### Finding the wanted electron affinity among films that contain tellurium

The task is to find, among 11 films that contain tellurium, one whose electron affinity is 4.734 eV, within 0.030 eV. I calculate candidates one by one with LDA in GPAW. Before these calculations, PBE serves to relax the crystal structures. The table below lists the band gap of each candidate from earlier calculations.

```
candidate	crystal structure	film	band gap (eV)
CdTe(10-10)	wurtzite	8.1 Å	1.2
ZnTe(110)	zinc blende	10.9 Å	1.4
Cd3Te2S(100)	I-4m2	6.8 Å	1.1
GeTe(001)	Pnma	6.4 Å	0.8
Pb2TeSe(11-20)	R-3m	4.5 Å	1.3
CdHgTeS(11-20)	–	8 Å, Te at the surface	0.7
Mg3TeSeS(11-20)	P3m1	8.6 Å	2.1
YTeF(100)	P4/nmm	10.1 Å	0.9
Pb5TeS4(110)	C2/m	8.2 Å	1.0
Na2Te(110)	antifluorite	7.8 Å	1.7
Te5Se(100)	C2	11.7 Å	0.5
```

I let earlier results for films that contain tellurium guide the choice. In those, the electron affinity is mostly smaller where the band gap is larger.

1. I start with Pb5TeS4(110), which gives 3.875 eV.
2. The value is too low. Next is Te5Se(100), with a smaller band gap of 0.5 eV, and it gives 4.742 eV.

This lies within the tolerance, so the search ends with this crystal after two runs.